Biaxial strain in the (001) plane required for a target mean nearest-neighbour distance in GeSn (I-4m2)

The target is a mean nearest-neighbour distance of 2.638 Å for GeSn (I-4m2), within 0.001 Å, and the setting to be found is the biaxial strain in the (001) plane. All runs use r2SCAN in VASP. Only the settings 0, +0.8, +1.6 and +2.4 % can be used for the calculations.

A first run at +0.8 % gives 2.629 Å.

The value so far is too low. Since stretching a crystal usually moves its atoms apart, the next run moves to +1.6 %, which gives 2.637 Å.

The value falls within the tolerance of the target, which completes the search in two runs.